### Which biaxial strain in the (100) plane brings ZrTi3Si4 (Cmc2_1) to the wanted mean nearest-neighbour distance

At which biaxial strain in the (100) plane does ZrTi3Si4 (Cmc2_1) reach a mean nearest-neighbour distance of 2.516 Å, within 0.002 Å? I worked this out with r2SCAN calculations in the unnamed plane-wave code. Runs are possible at -3, -1.5, 0, +1.5 and +3 % and at no setting in between.

At +1.5 %, the first result was 2.506 Å. With the current value too low, and given that stretching a crystal usually moves its atoms apart, the sensible next step was +3 %. It produced 2.515 Å. That was close enough, so the search ended after two runs.